This search looks for the thickness of a film with (10-10) faces at which AlN (wurtzite) has a band gap of 3.873 eV, within 0.010 eV. Each run uses HSE06+D3(BJ)-ATM in the unnamed plane-wave code. The structures used here come from an earlier relaxation with PBEsol. Runs are available only at 8.1, 10.8, 13.5 and 16.2 Å.

The search starts at 8.1 Å. The result is 3.764 eV. The starting setting was the most extreme one available. Its value fell short of the target. Settings on the far side do not exist, so the search moved the other way. With 10.8 Å, the value is 3.874 eV. The search finished after two runs. The last result is within the tolerance.